# Adjusting the strain along [100] under uniaxial stress to obtain a chosen volume per atom for BPO4 (I222)

The aim is to find the strain along [100] under uniaxial stress at which the volume per atom of BPO4 (I222) reaches 11.54 Å³, within 0.04 Å³. Calculations with PBE+D3(BJ) in VASP 6.6.1 are used to answer this. Only the settings -1.5, 0, +1.5 and +3 % were available for the runs.

Starting from 0 %, the first result is 11.69 Å³.

At this point the result is too high. It is known that stretching a crystal usually gives it more volume. This points the search toward -1.5 %, where the value is 11.57 Å³.

This meets the target of 11.54 Å³ within the tolerance, so the search stops after two runs.